Aim of this series: the strain along [0001] under uniaxial stress giving Lu (hcp) a transverse strain of -0.33 % within 0.03 %, found from runs with PBE in CP2K. The runs were limited to -2, -1, +1 and +2 %. No other settings were possible.

Started at -2 %. Result: 0.35 %. So far the result was too high. It is known that a crystal that is stretched in one direction usually shrinks across it. On that basis +1 % was chosen next. It gave -0.17 %. Fitting a straight line to the last two runs gave about +1.9 %. The closest setting on hand, +2 %, was run next and gave -0.35 %. The search ended here, since the result was inside the tolerance. Total: three runs.